## Thickness of a hydrogen-capped film with (110) faces as a means of setting the band gap of SiC (zinc blende)

At which thickness of a hydrogen-capped film with (110) faces does the band gap of SiC (zinc blende) reach 2.670 eV, within 0.050 eV? Calculations with PBEsol in GPAW with local orbitals are used to answer this. Geometries were taken from an earlier relaxation with PBE. Calculations are available at 4.6, 7.7, 10.8 and 13.9 Å and at no other settings.

At 7.7 Å, the starting point, the result is 2.001 eV. The value falls short of the target, but one run alone does not reveal which way the setting should change. A second run at 4.6 Å gives 2.655 eV. With this result inside the tolerance, the search stops here, having taken two runs.